Selecting by electron affinity from a set of films with (010) faces

Among 8 films with (010) faces, one with an electron affinity of 1.825 eV, within 0.020 eV, is to be found. Candidates are calculated one by one with SCAN in GPAW 26.7.0. The crystal structures used here had been relaxed beforehand with PBE. Before the search, we gather the band gap of each candidate from earlier calculations into a table.

```json
[
  {"candidate": "Al3GaAs3P(010)", "crystal structure": "Cm", "film": "6.0 Å", "band gap (eV)": 0.581},
  {"candidate": "Ga3AsP2(010)", "crystal structure": "Imm2", "film": "11.8 Å", "band gap (eV)": 1.226},
  {"candidate": "Ga3AlAs4(010)", "crystal structure": "Cm", "film": "6.1 Å", "band gap (eV)": 1.101},
  {"candidate": "Ga3Sb2P(010)", "crystal structure": "Imm2", "film": "12.7 Å", "band gap (eV)": 0.352},
  {"candidate": "AlGa4P5(010)", "crystal structure": "Imm2", "film": "9.7 Å", "band gap (eV)": 1.272},
  {"candidate": "GaIn2SbAs2(010)", "crystal structure": "Imm2", "film": "6.5 Å", "band gap (eV)": 0.435},
  {"candidate": "Al2GaAs2P(010)", "crystal structure": "Imm2", "film": "12.0 Å", "band gap (eV)": 1.427},
  {"candidate": "YF3(010)", "crystal structure": "Pnma", "film": "6.9 Å", "band gap (eV)": 7.793}
]
```

Earlier calculations on films with (010) faces show that the electron affinity mostly decreases as the band gap increases. This rule, which we apply only to films with (010) faces, guides the choice.

A calculation for Ga3AlAs4(010) comes first and yields 4.484 eV.

The result is above the target. The next candidate should have a larger band gap, so we take YF3(010) (7.793 eV) and obtain 1.818 eV.

The result fits the target of 1.825 eV, so this is the crystal we wanted. In all, the search took two runs.